Finding the biaxial strain in the (001) plane that sets the strain normal to the plane of ZnHgI4 (P-4m2)

At what biaxial strain in the (001) plane does the strain normal to the plane of ZnHgI4 (P-4m2) reach -3.06 %, to within 0.30 %? We answer this with calculations using PBE+D3(BJ) in VASP. Only the settings -2.4, -1.2, +1.2 and +2.4 % can be computed. Intermediate values are not available.

At +1.2 % the calculation gives -1.59 %. Our value is too high at this stage. Since a crystal that is stretched in a plane usually gets thinner across it, the next setting to try is +2.4 %, and it gives -3.19 %. We are within the tolerance, so the search is complete.